This section searches 9 crystals of space group P4/mmm for a density of 8.4 g/cm³, with a tolerance of 0.1 g/cm³. Each candidate is calculated in turn with SevenNet-l3i5 using SevenNet 0.13.0. The following table gives the known mean atomic mass of every candidate.

| candidate | mean atomic mass (u) |
|---|---|
| CuPtS2 | 80.69 |
| Li2ClF | 17.08 |
| Ba3HfNb2O9 | 61.35 |
| HfVNi2 | 86.70 |
| BaSrRh2O6 | 52.68 |
| K2TaNbO6 | 44.80 |
| La3TiAl2O9 | 44.17 |
| MoSiGe | 65.55 |
| Cr6RhRuN2 | 54.40 |

Among crystals of space group P4/mmm, a higher mean atomic mass mostly goes with a higher density, according to earlier results. The search makes use of this.

Starting with Ba3HfNb2O9, the density is found to be 7.0 g/cm³. To raise the value, the next candidate is MoSiGe, with a higher mean atomic mass of 65.55 u. Its result is 7.5 g/cm³. A straight line through the last two results places the target at a mean atomic mass of about 73.11 u. Of the remaining candidates, CuPtS2 comes closest with 80.69 u, and it gives 8.4 g/cm³. This crystal matches the target 8.4 g/cm³, so the search stops here after three runs.